Among 12 crystals that contain oxygen, I looked for one with a minimum optical phonon frequency of 53 cm⁻¹, within 5 cm⁻¹, calculating the minimum optical phonon frequency with LDA in the unnamed plane-wave code for one candidate at a time.

Earlier calculations provide the volume per atom for all of the candidates, which I list here.

```
candidate                  volume per atom (Å³)
SiPbO3 (cubic perovskite)                 9.905
BaNbO3 (cubic perovskite)                13.206
Ba2ScZrO6 (Fm-3m)                        14.068
Ba2ScHfO6 (Fm-3m)                        13.934
SiO2 (P3_221)                            12.223
BaRuO3 (cubic perovskite)                12.176
BaSiO3 (cubic perovskite)                10.487
SrSiO3 (cubic perovskite)                 9.470
HfO2 (P4_2/nmc)                          10.640
GeO2 (rutile)                             9.156
BaTiO3 (R3m)                             12.279
BaPbO3 (R3m)                             15.223
```

For crystals that contain oxygen, earlier results indicate that the minimum optical phonon frequency is mostly lower where the volume per atom is larger. The choice of candidates followed this.

The search began with Ba2ScZrO6, which gave 36 cm⁻¹.

Since this falls short of the target, I turned to a crystal with a smaller volume per atom, namely BaNbO3 (13.206 Å³), and obtained 135 cm⁻¹.

On a straight line through the two latest results, the target corresponds to a volume per atom of about 13.920 Å³. Among the remaining crystals, Ba2ScHfO6 is closest at 13.934 Å³. It gave 57 cm⁻¹.

This is the crystal sought. The search took three runs in total.